For SrAlGeH (P3m1), a mean nearest-neighbour distance of 2.144 Å is wanted, within 0.002 Å. The biaxial strain in the (0001) plane that gives it is found from PBEsol calculations in Quantum ESPRESSO. The runs are limited to -1, 0, +1 and +2 %.

First, 0 % is tried. It gives 2.121 Å. The present value is too low. The side to search is set by a known relation: stretching a crystal usually moves its atoms apart. Accordingly +1 % is used. It yields 2.132 Å. By a linear estimate, about +2.1 % is needed. This is rounded to +2 %. There, 2.143 Å is obtained. The target of 2.144 Å is therefore reached within the tolerance. The search stops here.